The search described below seeks the biaxial strain in the (0001) plane at which AlCuO2 (R-3m) has a volume per atom of 9.76 Å³, within 0.01 Å³, with every run done with PBEsol+D3 in SIESTA 5.4.2. Runs are available at -0.5, 0, +0.5 and +1 % and at no other settings, which means the setting in question can only be one of these.

Starting at +1 %, the calculation gives 9.93 Å³.

It is known that stretching a crystal usually gives it more volume. With the current value too high, this pointed the search toward 0 %, and the run there gave 9.76 Å³. That is close enough to 9.76 Å³ to fall within the tolerance, and no further runs were needed.